We look among 10 crystals of three elements for one whose formation energy is −1.75 eV/atom, to within 0.08 eV/atom. Each candidate is calculated separately with PBE+U in VASP. The mean atomic mass of every candidate is already known:

```
candidate	structure	mean atomic mass (u)
RbCo2F5	Imma	37
Gd5SiGe2	Cmcm	120
Gd3Ni3Sb4	Fdd2	113
Gd3Al2Ni6	Im-3m	80
Mn3PO7	R3m	28
EuAl2Ge	Pnma	70
VAuF6	P4_2/mcm	45
K3VF8	Cmcm	27
Li4Mn3O6	P1	22
Mn3Pb2O8	R-3m	54
```

For crystals of three elements, earlier results point one way: a higher mean atomic mass mostly comes with a higher formation energy. The choice of candidate follows this. First candidate: Mn3PO7. Its formation energy comes out at −2.13 eV/atom. Too low, so we go to a higher mean atomic mass: VAuF6 (45 u), which gives −2.24 eV/atom. The rule of thumb fails for VAuF6: its result moves away from the target. The mean atomic mass is not the whole story, and we keep going. Since that is too low, we pick a crystal with a higher mean atomic mass, namely Mn3Pb2O8 at 54 u. It gives −1.73 eV/atom. That settles it. This crystal is the one looked for.